### On the thickness of a film with (010) faces required for a prescribed mean nearest-neighbour distance of TiAl2 (Pmmn)

Calculations with PET-MAD-S 1.6 in UPET are used to find the thickness of a film with (010) faces at which the mean nearest-neighbour distance of TiAl2 (Pmmn) is 2.738 Å, within 0.001 Å. The available runs are restricted to 3.7, 5.6, 7.5 and 9.4 Å, and no intermediate settings can be computed.

The search begins at 9.4 Å, where the value is 2.749 Å.

The search began at an extreme of the available settings. The value obtained there was too high, which leaves only settings on one side. Of these, 5.6 Å is taken next and gives 2.738 Å.

The target, 2.738 Å, is thus reached within the tolerance after two runs.